Using PET-OMat-S+D3(BJ) in UPET, we searched for the strain along [111] under uniaxial stress giving a density of 4.45 g/cm³ for SnS2 (Fd-3m), to within 0.01 g/cm³. Only the settings -1.6, -0.8, 0, +0.8 and +1.6 % were accessible to the calculations.

At 0 %, the first result was 4.40 g/cm³. Because stretching a crystal usually lowers its density, and the value so far was too low, we moved to -1.6 %. It gave 4.45 g/cm³. The value was within the tolerance, which ended the search.